At what biaxial strain in the (110) plane does Sr2TiNbO6 (P4/mmm) have a density of 5.668 g/cm³, to within 0.009 g/cm³? I find out with calculations in SIESTA, using PBEsol. Calculations can be done at -2.4, -1.6, -0.8 and 0 % and at no other settings.

A first calculation at 0 % yields 5.493 g/cm³. With the value too low at this point, I use the fact that stretching a crystal usually lowers its density. Accordingly I run -1.6 % next, which gives 5.605 g/cm³.

The linear estimate through the last two points is -2.50 %. Taking the nearest available setting, -2.4 %, I obtain 5.664 g/cm³. The result falls inside the tolerance, and I stop the search at this point.